**Finding a match in change in volume per atom among point defects in crystals that contain oxygen**

The goal is to find, among 13 point defects in crystals that contain oxygen, a crystal whose change in volume per atom is 1.90 % to within 0.20 %. The change in volume per atom was computed with r2SCANh in the unnamed plane-wave code, candidate by candidate.

For each candidate, the distance to the site's neighbours is already available from earlier calculations:

| candidate | crystal structure | defect | mean distance to neighbours (Å) |
|---|---|---|---|
| SrTiO3 | I4/mcm | K-doped, cell of 40 atoms | 2.334 |
| SiO2 | I-42d | 6.25% Fe | 1.764 |
| BaTiO3 | P4mm | Ge-doped, cell of 30 atoms | 2.409 |
| Si2N2O | Cmc2_1 | Mo-doped, cell of 60 atoms | 1.935 |
| LiLa2FeO6 | R-3 | Ru-doped, cell of 40 atoms | 1.927 |
| ScTaO4 | P2/c | 25% Ir | 1.966 |
| CrIn2TeO8 | Cmmm | F-doped, cell of 24 atoms | 2.003 |
| GeNi2O4 | spinel | H-doped, cell of 28 atoms | 1.559 |
| TaNO | C2/m | Bi-doped, cell of 48 atoms | 2.180 |
| Sc2Ge2O7 | C2/m | Se-doped, cell of 33 atoms | 2.205 |
| HfO2 | P4_2/nmc | Fe-doped, cell of 48 atoms | 1.802 |
| Ca2SnO4 | Pbam | Cd-doped, cell of 28 atoms | 2.207 |
| ZnAg2SiO4 | Pc | Hg-doped, cell of 32 atoms | 2.216 |

The earlier results for point defects in crystals that contain oxygen point to a trend: a larger distance to the site's neighbours mostly goes along with a larger change in volume per atom. That's what guides the choice here.

1. I started with Fe-doped HfO2, which gives 0.79 %.
2. The value falls short, so the search moves to a larger distance to the site's neighbours. Ru-doped LiLa2FeO6, with 1.927 Å, comes out at 1.99 %.

This crystal fits 1.90 %, which means the search is over after two runs.